## Searching among crystals of space group R3m for a chosen band gap

Which of 11 crystals of space group R3m reaches a band gap of 3.05 eV, within 0.10 eV? We compute candidates one by one using PW91 in SIESTA 5.4.2. Before these calculations, another method, PBEsol, relaxes the crystal structures. The mean atomic mass is already known for every candidate:

| candidate | mean atomic mass (u) |
|---|---|
| In2TeC | 92 |
| Zr3CN | 60 |
| Sc2O3 | 28 |
| TaSi4C5 | 35 |
| ScZnInO4 | 41 |
| Nb3CN | 61 |
| Mg2Zn3Se2S3 | 50 |
| Cd4HgTe5 | 129 |
| ScZnAlO4 | 29 |
| Mg3CdSiSnO8 | 33 |
| Mg2Pb2As3P | 90 |

Within crystals of space group R3m, earlier results show that a higher mean atomic mass mostly means a smaller band gap. The search relies on this rule for these crystals only. The calculation for In2TeC, our first pick, gives 0.00 eV. Below target, so a lower mean atomic mass is next: Sc2O3 (28 u) gives 2.98 eV. This crystal is the one the search looks for, so it stops here.